We want to know at which biaxial strain in the (0001) plane the mean nearest-neighbour distance of SrMg2N2 (P-3m1) comes to 2.23 Å, allowing 0.01 Å either way. LDA calculations in VASP will tell us. Keep in mind that runs exist for -0.8, 0, +0.8 and +1.6 % only.

At 0 %, the first calculation gives 2.25 Å. We move to −0.8 %, since the value so far is too high and stretching a crystal usually moves its atoms apart. This run gives 2.23 Å. That meets the target of 2.23 Å within the tolerance, and the search ends.